Finding the thickness of a film with (110) faces at which InP (zinc blende) has a given electron affinity

We want the electron affinity of InP (zinc blende) to be 3.67 eV, within 0.03 eV. The question is which thickness of a film with (110) faces gives this. Calculations with HSE06@PBE in GPAW answer it. Before these calculations, the structures had been relaxed with PBEsol. The allowed settings are 4.2, 8.4, 12.5 and 16.7 Å. We cannot run a calculation at any other setting.

The first run is at 16.7 Å. It gives 3.91 eV. Step 2. The value from the first run is too high. That run used an end setting, so all remaining settings lie on one side of it. We take 12.5 Å next. The result is 3.83 eV. The value moved toward the target but did not reach it. So we continue to 8.4 Å. It gives 3.68 eV. This meets the target of 3.67 eV within the tolerance. The search took three runs.

We now collect the runs in one table. They appear in the order in which they were made.

```
thickness (Å)  electron affinity (eV)
16.7                             3.91
12.5                             3.83
8.4                              3.68
```